At what pressure does the minimum direct gap of HfWO5 (I4mm) come to 3.465 eV, within 0.020 eV? To answer this, we carried out HSE06@PBE calculations with GPAW. Before these calculations, the structures were relaxed with a different method, r2SCAN. Runs could be performed only at 0, 4, 8 and 12 GPa.

The search begins at 0 GPa, with a result of 3.296 eV. Because the first run was made at an extreme setting and its value came out too low, the search can move in one direction only. With 4 GPa, the result is 3.369 eV. Fitting a straight line to the last two points gives an estimate of about 9.3 GPa. The next run is at the nearest available setting, 8 GPa, and gives 3.460 eV. This value is close enough to the target of 3.465 eV, and no further runs are needed.